We search 11 crystals of space group P4mm for a formation energy of -0.770 eV/atom, within 0.040 eV/atom, calculating one candidate after another with PBE+D3(BJ) as implemented in Quantum ESPRESSO 7.5.

For reference, the following table lists the mean nearest-neighbour distance of each candidate, taken from earlier calculations.

```
candidate  mean nearest-neighbour distance (Å)
AgBiO2                                  2.2893
AgAsO2                                  2.0916
Ba2SnPbH8                               2.2505
LiAsO2                                  1.9241
ZnSnO2                                  2.0731
CuSnO2                                  2.0280
GaInO2                                  2.0550
AgSbO2                                  2.1818
GaAuO2                                  2.0651
CuSbSe2                                 2.5427
HgBiO2                                  2.2878
```

Earlier results for crystals of space group P4mm show that those with a larger mean nearest-neighbour distance mostly have a higher formation energy, which helps guide the choice here.

Starting with AgAsO2, the calculation gives -0.387 eV/atom. That is too high, so we turn to a crystal with a smaller mean nearest-neighbour distance: CuSnO2, whose mean nearest-neighbour distance is 2.0280 Å. It gives -0.794 eV/atom. This is the crystal we were looking for, so the search stops here.